### Setting the pressure to obtain a given lattice parameter b for WO3 (Pbcn)

The aim is to find the pressure that brings the lattice parameter b of WO3 (Pbcn) to 7.568 Å within 0.020 Å. We calculate this with PBEsol in the unnamed code. We compute this quantity only at 0, 4, 8 and 12 GPa.

The first run, at 8 GPa, gives 7.453 Å.

The value so far is too low. Since pressure usually shortens the lattice parameters, the next run uses 0 GPa, which gives 7.696 Å.

Drawing a straight line through the two latest results places the target at about 4.2 GPa. At the nearest setting, 4 GPa, we find 7.560 Å.

This result lies within the tolerance, and the search ends.

The runs appear below in the sequence in which we performed them.

```
pressure (GPa)  b (Å)
8               7.453
0               7.696
4               7.560
```